The aim is to identify, among 11 crystals of three elements, a crystal whose minimum direct gap is 1.569 eV within 0.100 eV. Candidates are calculated sequentially with PBE, using GPAW. The table below lists the volume per atom of each candidate, taken from earlier calculations.

```
candidate     structure  volume per atom (Å³)
MgTi2O5            Pmmn                12.535
LiNbS2         P6_3/mmc                15.914
Cd2SnO4            Pbam                13.141
NaBiS2         I4_1/amd                23.946
SiGeO4            I-4m2                 9.917
CaMg2Sb2          P-3m1                28.721
Mg3ZnSe4           Cmmm                20.532
YScO3              P3m1                12.507
MgZn2Te3           P3m1                30.998
ScPtSb     half-Heusler                21.702
Zr3Ge3N8           R-3m                12.084
```

Earlier results show that for crystals of three elements the minimum direct gap is mostly smaller when the volume per atom is larger. The choice of candidates follows this trend.

The first candidate is MgTi2O5, with a calculated minimum direct gap of 3.163 eV. This is above the target, so a crystal with a larger volume per atom is taken next: ScPtSb, with a volume per atom of 21.702 Å³. It gives 0.696 eV. The last two results, taken on a straight line, reach the target at a volume per atom of approximately 18.458 Å³. The candidate closest to this value is Mg3ZnSe4 (20.532 Å³), for which the result is 0.692 eV. The result for Mg3ZnSe4 moved away from the target, contrary to the rule of thumb, so the volume per atom alone does not determine the outcome. The search continues. As the result lies below the target, LiNbS2 is chosen next for its smaller volume per atom of 15.914 Å³. It yields 1.566 eV. The result agrees with the target of 1.569 eV within the tolerance, and this crystal is therefore the one that was sought.